Screening crystals that contain silicon by refractive index

Task: find, among 11 crystals that contain silicon, a crystal whose refractive index is 2.017 (tolerance 0.020). Method: r2SCAN, program: unnamed code, one candidate per run. The geometries come from an earlier relaxation with PBEsol. The following table lists the band gap of each candidate, known from earlier calculations.

<table>
<tr><th>candidate</th><th>structure</th><th>band gap (eV)</th></tr>
<tr><td>Hf3Si3N8</td><td>P-6</td><td>2.79</td></tr>
<tr><td>Zr3Si3N8</td><td>Pm</td><td>2.33</td></tr>
<tr><td>Mg3SiGe2P3N3</td><td>P31m</td><td>1.79</td></tr>
<tr><td>ZrSi2N4</td><td>R3m</td><td>2.58</td></tr>
<tr><td>SiC</td><td>wurtzite</td><td>2.66</td></tr>
<tr><td>ZrHf2Si3N8</td><td>P1</td><td>3.10</td></tr>
<tr><td>Ge2SiN4</td><td>R3m</td><td>2.48</td></tr>
<tr><td>Si3Ge3N8</td><td>Pm</td><td>3.81</td></tr>
<tr><td>Zr3Si3N8</td><td>R3</td><td>2.90</td></tr>
<tr><td>Si3N4</td><td>P31c</td><td>5.31</td></tr>
<tr><td>SiGe4SnN8</td><td>R3m</td><td>2.03</td></tr>
</table>

For crystals that contain silicon, earlier results indicate that the refractive index is mostly lower where the band gap is larger. The choice of candidates follows this trend.

SiC is calculated first and gives 2.566.

Too high. Next is a crystal with a larger band gap, namely Si3Ge3N8 (3.81 eV), which gives 2.092.

The value is above the target. The next candidate, Si3N4, has a larger band gap of 5.31 eV and yields 2.007.

The result is within the tolerance, so this is the crystal that was looked for.